Here the goal is a band gap of 0.7 eV, to within 0.1 eV, among 14 crystals that contain sulfur. I did the calculations one by one with WC in Elk. Before these calculations, the geometries had already been relaxed with PBE. For each candidate I already had the mean atomic mass, shown in this table.

```
candidate,structure,mean atomic mass (u)
Cd4Se3S,P-43m,90
Li3SI,R3,36
ZnCdSeS,P3m1,72
Cs2BaHfS4,P-3m1,89
Zn2Hg2SeS3,Pm,88
Na3SI,Pm-3m,46
Cd2SeS,P3m1,84
PbS,rock salt,120
Zn2Cd2SeS3,Pm,66
Cd2HgSeS2,P3m1,95
SrSnS3,R3m,61
Mg4Se3S,Pm-3m,46
Rb2S,antifluorite,68
Zr3HfS8,P-4m2,59
```

I chose the next candidate using a trend from earlier results: for crystals that contain sulfur, a higher mean atomic mass mostly means a smaller band gap.

1. I began with Li3SI. Its band gap comes out at 3.4 eV.
2. This is too high, so a crystal with a higher mean atomic mass is next: Cd2HgSeS2, with 95 u. It gives 0.0 eV.
3. Linearly, the last two results point to a mean atomic mass of about 83 u. The nearest remaining crystal is Cd2SeS with 84 u. It comes out at 0.5 eV.
4. To bring the value up, ZnCdSeS is chosen for its lower mean atomic mass (72 u). Result: 0.4 eV.
5. That result for ZnCdSeS goes against the trend, so the mean atomic mass alone doesn't decide it. I continued from this point. To bring the value up, Zn2Cd2SeS3 is chosen for its lower mean atomic mass (66 u). Result: 0.7 eV.

So this is the crystal I was looking for.